Effect of thickness of a film with (100) faces on the mean nearest-neighbour distance of MgZn2Te3 (Imm2)

This section determines, by r2SCAN calculations in the unnamed plane-wave code, the thickness of a film with (100) faces for which the mean nearest-neighbour distance of MgZn2Te3 (Imm2) is 2.5980 Å, within 0.0020 Å. No settings other than 4.4, 6.5, 8.7 and 10.9 Å are accessible to calculation.

The search begins at 6.5 Å, where the result is 2.6273 Å. With the value too high and the trend unknown, the next run is placed at 8.7 Å, giving 2.6290 Å. The direction of the last step was wrong. A run at 4.4 Å, on the opposite side, yields 2.5971 Å. As this is within the tolerance of the target value, no further runs were made. The search required three runs.